Using GPAW with HSE06@PBE, the band gap is calculated for candidates from 9 crystals that contain zinc, one at a time, until one reaches 5.29 eV within 0.08 eV. The crystal structures were relaxed beforehand with PBE, a different method from the one used for the values here.

The candidates, with their previously known mean atomic masses, are these:

```
candidate	mean atomic mass (u)
CaZn3Se4 (Amm2)	69
ZnSnO3 (Pnma)	46
MgZnGe2O6 (C2/c)	33
Mg3ZnSe4 (P-43m)	57
Li6ZnO4 (P4_2/nmc)	16
MgZn4Cd3Se8 (P3m1)	78
Zn3As2O8 (C2/c)	36
Mg3Zn2CdS6 (P3m1)	42
Zn8SeS7 (P3m1)	52
```

Earlier results for crystals that contain zinc show that those with a higher mean atomic mass mostly have a smaller band gap, and this guides the choice of candidates.

The search starts with Mg3Zn2CdS6, which gives 2.87 eV.

The result lies below the target. The next choice, Li6ZnO4, has a lower mean atomic mass of 16 u and gives 5.32 eV.

That matches the target of 5.29 eV to within tolerance, so this crystal is the one sought, found after two runs.